Calculations at the PBEsol level with GPAW were used to find the strain along [0001] under uniaxial stress for which the density of NaSnN (P6_3mc) equals 5.086 g/cm³ to within 0.006 g/cm³. No runs are possible at settings other than -3, -2, -1 and 0 %.

At 0 %, a value of 5.000 g/cm³ was obtained.

The value obtained so far was too low. Since stretching a crystal usually lowers its density, the search moved to −2 %, which gave 5.085 g/cm³.

The target is thus reached at −2 %, with 5.085 g/cm³, after two runs in total.